Problem: at which strain along [001] under uniaxial stress does the volume per atom of Ir3Ge7 (Im-3m) reach 16.481 Å³, within 0.008 Å³? Calculations with r2SCAN in GPAW 26.7.0 answer this. The set of settings for which results can be obtained is limited to -1, -0.5, 0, +0.5 and +1 %.

First run: 0 %, result 16.444 Å³. The value so far is too low. Since stretching a crystal usually gives it more volume, the next run uses +0.5 %. It gives 16.485 Å³. The tolerance is met, so no further run is needed.